We want the strain along [0001] under uniaxial stress at which Al4C3 (R-3m) has a transverse strain of 0.151 %, to within 0.030 %. To find it we run PET-OMAD-S in UPET at several settings. The setup allows runs at -2, -1, +1 and +2 % and at nothing in between.

At -2 % the result is 0.269 %.

The current result is too high. It helps to recall that a crystal that is stretched in one direction usually shrinks across it. Following that, we moved to +1 %, with a result of -0.116 %.

Fitting a straight line to the last two runs gives an estimate of about -1.1 %. We take -1 %, as close as we can get, and obtain 0.130 %.

The run at -1 % gives 0.130 %, within tolerance. We needed three runs to get there.